A search over the biaxial strain in the (0001) plane for a given mean nearest-neighbour distance of Mo4SeS7 (P3m1)

The exercise asked at which biaxial strain in the (0001) plane the mean nearest-neighbour distance of Mo4SeS7 (P3m1) reached 2.4040 Å, within 0.0005 Å. Calculations with PBE+D3(BJ) in GPAW were used to answer it. Calculations were limited to the settings -1.5, -1, -0.5 and 0 %.

The first run, at 0 %, gave 2.4104 Å. Given a value that was too high, and given that stretching a crystal usually moves its atoms apart, the search moved to -1 %. The calculation returned 2.4038 Å. The result was close enough to 2.4040 Å, within the tolerance, and the search stopped here. Had we wanted exactly 2.4040 Å, interpolation between the runs suggested a setting of about -0.970 %.